The task is to find the strain along [110] under uniaxial stress at which TiCu (P4/nmm) has a uniaxial stress of -2.671 GPa, within 0.300 GPa, using r2SCAN in VASP. Calculations are available only at -1.5, -0.75, +0.75 and +1.5 %.

The search starts at -0.75 %, which gives -1.306 GPa. The value so far is too high. Since more stretching needs more tensile stress, the next setting is -1.5 %, which gives -2.539 GPa. That lies close enough to the target of -2.671 GPa, and the search stops here.